**Tuning the volume per atom of Sr2TaSnO6 (P4/mmm) through the pressure**

This search aims to find the pressure at which Sr2TaSnO6 (P4/mmm) attains a volume per atom of 13.361 Å³, to within 0.030 Å³, using MACE-MPA-0 calculations in MACE. Runs were possible at 0, 1.5, 3 and 4.5 GPa and at no other settings, which limits the question to these points.

A first calculation at 0 GPa gives 13.875 Å³. The value so far was too high. Because pressure lowers the volume per atom, the next run used 3 GPa, which gave 13.512 Å³. Drawing a straight line through the last two results places the target near 4.2 GPa. The run at 4.5 GPa, the nearest possible setting, gives 13.368 Å³. This lies within the tolerance, so the search ends here.